**MnCo6Pt (P4/mmm): adjusting biaxial strain in the (100) plane to reach a set net spin moment per atom**

Task: find the biaxial strain in the (100) plane at which the net spin moment per atom of MnCo6Pt (P4/mmm) reaches 1.24 μB, within 0.01 μB. Calculations with PBEsol in GPAW answer this. The available settings are -0.75, 0, +0.75 and +1.5 %, and nothing in between can be run.

The first run, at 0 %, gives 1.19 μB. That is too low. One run cannot show which way to go, so a second one follows at −0.75 %. It gives 1.08 μB. That moved away from the target. On the other side, at +0.75 %, the value is 1.24 μB. This lies within the tolerance. Done in three runs.